### Screening crystals of space group P2_1/m by effective hole mass

Which of 8 crystals of space group P2_1/m has an effective hole mass of 1.007 mₑ, within 0.070 mₑ? We calculate the effective hole mass for one candidate at a time, with PBE in CP2K. All structures had first been relaxed with a separate method, PBEsol. We start from the minimum direct gap values of the candidates, which come from earlier calculations:

| candidate | minimum direct gap (eV) |
|---|---|
| BaTiAl2O6 | 2.02 |
| Y2Si2O7 | 5.58 |
| Cs2HfS3 | 1.53 |
| SrSnO2 | 1.93 |
| Si2PbN4 | 1.22 |
| Si2CN4 | 2.41 |
| BaZrAl2O6 | 2.72 |
| BaHfAl2O6 | 2.43 |

In earlier results for crystals of space group P2_1/m, the effective hole mass mostly rises with the minimum direct gap, so a larger minimum direct gap points to a larger effective hole mass. This guides our choice.

First comes Y2Si2O7: 4.258 mₑ.

This lies above the target. A crystal with a smaller minimum direct gap comes next, namely Cs2HfS3 (1.53 eV), and the result is 0.968 mₑ.

This crystal meets the target within the tolerance, and the search ends after two runs.